**Selection of a crystal by longitudinal speed of sound from crystals of three elements**

We sought, among 11 crystals of three elements, a crystal with a longitudinal speed of sound of 3.1 km/s to within 0.2 km/s. Candidates were calculated one after another with PET-MAD-S 1.6 using UPET. The volume per atom of each candidate, known from earlier calculations, is listed in the following table.

```
candidate  structure  volume per atom (Å³)
V2Si3Ge         Amm2                12.845
In2SnF6        Fm-3m                18.041
ReTeS          F-43m                21.316
MgZrN2          P3m1                12.706
HfSiC2        P6_3mc                13.112
Sr2ZnH6       I4/mmm                11.807
Nb4CN3        Pmn2_1                10.863
Ga4P3F3           C2                16.957
ScVN2           R-3m                 9.732
W2MoN3         P-62m                10.104
LiBeAs      P6_3/mmc                15.764
```

For crystals of three elements, earlier results indicate that the longitudinal speed of sound is mostly lower where the volume per atom is larger. The search made use of this relation.

The first candidate, HfSiC2, gives a longitudinal speed of sound of 5.9 km/s.

As the result exceeds the target, we turned to a crystal with a larger volume per atom, namely In2SnF6 (18.041 Å³), which yields 2.7 km/s.

A straight line through the two most recent results meets the target at a volume per atom near 17.425 Å³. The nearest remaining candidate, Ga4P3F3 with 16.957 Å³, gives 4.7 km/s.

With the target set at 3.1 km/s, the search did not yield a matching crystal. The rule applied throughout, together with the results obtained, constrains the volume per atom of the wanted crystal to lie between 16.957 Å³ and 18.041 Å³. None of the candidates not yet examined falls in this window, and the best approximation remains In2SnF6, with 2.7 km/s.